The question addressed here is which of 8 films with (10-10) faces reaches an electron affinity of 1.222 eV, with a tolerance of 0.080 eV. It is answered by calculating the electron affinity with PBE0@PBE in GPAW, candidate by candidate. The calculations start from structures that had already been relaxed at the r2SCAN level. Previous calculations give the following values of the band gap for the candidates.

```
candidate	crystal structure	film	band gap (eV)
Mg4PBr5(10-10)	P-62m	20.4 Å	3.77
CsCaBr3(10-10)	P6_3/mmc	20.0 Å	6.51
CdTe(10-10)	wurtzite	15.9 Å	2.46
Mg3Zn2CdTe6(10-10)	P31m	20.1 Å	3.15
ZrSiC2(10-10)	P6_3mc	14.2 Å	1.34
CsCdBr3(10-10)	P6_3/mmc	19.8 Å	4.88
SiC(10-10)	P6_3mc	5.3 Å, H-capped	4.90
AlN(10-10)	P6_3/mmc	17.2 Å	3.74
```

For films with (10-10) faces, previous results show a tendency for the electron affinity to be smaller where the band gap is larger. This is used to guide the search. The first candidate is CsCaBr3(10-10), whose electron affinity comes out as 0.823 eV. With the value too low, CsCdBr3(10-10) is chosen next for its smaller band gap of 4.88 eV. The calculation returns 2.085 eV. With the value too high, SiC(10-10) is chosen next for its larger band gap of 4.90 eV. The calculation returns 1.197 eV. The deviation from the target is within the tolerance, which identifies this crystal as the one sought.